Problem: at which pressure does the density of Mg3PbS4 (R3m) reach 3.48 g/cm³, to within 0.02 g/cm³? This is answered by calculations with PBEsol in VASP 6.6.1. We may carry out runs at 0, 1.5, 3, 4.5 and 6 GPa and at no intermediate or additional settings.

A first calculation at 0 GPa yields 3.39 g/cm³. The value so far is too low. Since pressure raises the density, the next setting to try is 1.5 GPa, which gives 3.49 g/cm³. This is within the tolerance of the target, so the search ends here. By interpolation, the setting for exactly 3.48 g/cm³ is about 1.35 GPa.